Looking through crystals of four elements for the right refractive index

This search goes through 14 crystals of four elements looking for a refractive index of 1.7, within 0.1. We run PBEsol in VASP on one candidate at a time. From previous calculations we know the minimum direct gap for every candidate. Here they are:

| candidate | minimum direct gap (eV) |
|---|---|
| Ca2ZrTiO6 (I4/m) | 2.883 |
| LiH2ClO (Cmcm) | 5.500 |
| Ba3ZrTi2O9 (P-3m1) | 2.253 |
| Al2GaInN4 (P-42m) | 1.890 |
| Zr2HfTiO8 (I-4) | 3.483 |
| Hf2SiGeO8 (P2/m) | 1.735 |
| TaNbIn2O8 (P2) | 3.544 |
| Ba2SrSO6 (Fm-3m) | 3.591 |
| ZrBN2Cl (I-4m2) | 2.825 |
| AlGa4AsP4 (Imm2) | 1.363 |
| Sr2BiSbO6 (C2/m) | 2.698 |
| Li4SiGeO6 (Cm) | 4.464 |
| RbMgHBr2 (Pmmm) | 4.003 |
| RbHf2GaO6 (P4/mmm) | 1.800 |

We lean on earlier results for crystals of four elements, in which a larger minimum direct gap mostly goes together with a lower refractive index.

The search opens with Ca2ZrTiO6. Its refractive index is 2.3. To bring the value down to the target, we chose a crystal with a larger minimum direct gap, namely Li4SiGeO6 at 4.464 eV. The result is 1.7. That matches the target of 1.7, so this crystal is our answer and the search is done.